Strain along [0001] under uniaxial stress as a control on the density of Ti2GeC (P6_3/mmc)

The task: find the strain along [0001] under uniaxial stress at which Ti2GeC (P6_3/mmc) has a density of 5.782 g/cm³, within 0.004 g/cm³. We calculate with PBEsol in the unnamed code. Runs are available at -1.5, -0.75, 0, +0.75 and +1.5 % and at no other setting, so the answer must be one of these.

Our first setting is 0 %. It gives 5.759 g/cm³.

The last value is too low, and stretching a crystal usually lowers its density. So we step to −0.75 %, where the calculation returns 5.779 g/cm³. This is within the tolerance, so the search stops here.